Using SIESTA at the LDA level, we search for the thickness of a film with (100) faces at which the minimum direct gap of SnO2 (rutile) equals 1.382 eV within 0.030 eV. The available runs are restricted to settings of 4.8, 7.1, 9.5 and 11.9 Å.

At 7.1 Å, the first result is 1.552 eV.

The result exceeds the target. As the direction of the dependence is not yet known, a further run at 9.5 Å is performed, yielding 1.374 eV. The value thus meets the target of 1.382 eV within the stated tolerance, and the search ends here after two runs.